Calculations with MACE-MPA-0 in MACE, one candidate at a time, should find which of 10 crystals of two elements has a Young's modulus of 80 GPa within 5 GPa. Earlier calculations provide the following values of the mean nearest-neighbour distance for the candidates.

| candidate | structure | mean nearest-neighbour distance (Å) |
|---|---|---|
| Ca3Cu8 | Im-3m | 2.630 |
| Ti2Pt | antifluorite | 2.646 |
| PtSi | Pnma | 2.428 |
| Ga2W | P6_3/mmc | 2.541 |
| GeS | R3m | 2.558 |
| Al4Ag3 | C2/m | 2.714 |
| Ge5C3 | P-43m | 2.090 |
| RhRu3 | Cu3Au type | 2.708 |
| ThRu2 | cubic Laves | 2.873 |
| ScN | zinc blende | 2.123 |

Earlier results for crystals of two elements guide the search. In these crystals, the Young's modulus is mostly lower when the mean nearest-neighbour distance is larger. For Al4Ag3, the first candidate, the calculated Young's modulus is 72 GPa. This is too low, so the next candidate has a smaller mean nearest-neighbour distance: Ti2Pt, with 2.646 Å. It gives 71 GPa. With Ti2Pt, the result departs from the target despite the rule of thumb, so the mean nearest-neighbour distance alone does not settle it. Since the value is too low, we choose Ca3Cu8, with a smaller mean nearest-neighbour distance of 2.630 Å. The calculation gives 79 GPa. That matches the target of 80 GPa, and the search stops after three runs.